## Tuning the in-plane stress of AlSb (zinc blende) by biaxial strain in the (111) plane

The target is an in-plane stress of 2.26 GPa for AlSb (zinc blende), with a tolerance of 0.20 GPa. We vary the biaxial strain in the (111) plane and compute each setting with PBEsol in Quantum ESPRESSO. The setup permits runs at -2, -1, +1 and +2 %. No intermediate or further settings enter the calculation.

At +1 %, the first calculation yields 1.13 GPa. The current value is too low. Since more stretching needs more tensile stress, the search moves to +2 %, which gives 2.20 GPa. That meets the tolerance, so no further run is needed.